## Finding a crystal with a chosen substitution energy among bismuth-doped crystals

We have 12 bismuth-doped crystals and want the one whose substitution energy is 1.633 eV, give or take 0.300 eV. Each candidate is calculated separately with SevenNet-l3i5 in SevenNet.

The change in volume per atom of every candidate is available from previous calculations, listed below.

```
candidate,crystal structure,defect,change in volume (%)
GeSn,P3m1,"Bi-doped, cell of 24 atoms",2.9
Si4SnC5,P3m1,"Bi-doped, cell of 40 atoms",1.2
Hf2SiSnO8,I-4m2,"Bi-doped, cell of 48 atoms",1.3
MgTe,wurtzite,"Bi-doped, −0.5% biaxial strain in the (0001) plane, cell of 36 atoms",0.5
Si7Ge,Amm2,"Bi-doped, cell of 32 atoms",2.2
TiMoN2,P-6,"Bi-doped, cell of 36 atoms",4.4
MgSiO3,C2/c,"Bi-doped, cell of 40 atoms",5.9
ScAuSn,half-Heusler,"Bi-doped, cell of 24 atoms",0.8
ZnCdTe2,P3m1,"Bi-doped, cell of 36 atoms",0.9
TaNb2C3,P2/m,"Bi-doped, cell of 24 atoms",3.6
CoNi3Si8,Pm-3m,"Bi-doped, cell of 24 atoms",6.4
Cu3SbS4,I-42m,"Bi-doped, cell of 32 atoms",0.9
```

Earlier results for bismuth-doped crystals show that those with a larger change in volume per atom mostly have a higher substitution energy. That is a useful guide when choosing the next candidate. The first candidate is Bi-doped ScAuSn, and its substitution energy comes out at 0.340 eV. To bring the value up, the next candidate needs a larger change in volume per atom. That is Bi-doped Si7Ge, with 2.2 %, which gives 1.732 eV. So this crystal is the one, found after two runs.